**SnAs (rock salt): reaching a target mean nearest-neighbour distance by varying the share of As replaced by Sb**

Question: at which share of As replaced by Sb does the mean nearest-neighbour distance of SnAs (rock salt) reach 2.935 Å, within 0.009 Å? Calculations with PBEsol in VASP 6.6.1 answer it. Runs are available only at 0, 25, 50, 75 and 100 %.

At 50 %, the first run gives 2.954 Å.

The result is too high. One point does not give a direction. So the next run is at 100 %, giving 3.043 Å.

The value moved the wrong way. Going to the other side, at 25 %, gives 2.911 Å.

No available setting hits 2.935 Å. Between 25 % and 50 % the result crosses the target, but both ends fall outside the tolerance. Nearest: 50 %, 2.954 Å. Straight-line estimate: about 39 %.

Runs, in the order made:

```
share replaced (%)  mean nearest-neighbour distance (Å)
50                                                2.954
100                                               3.043
25                                                2.911
```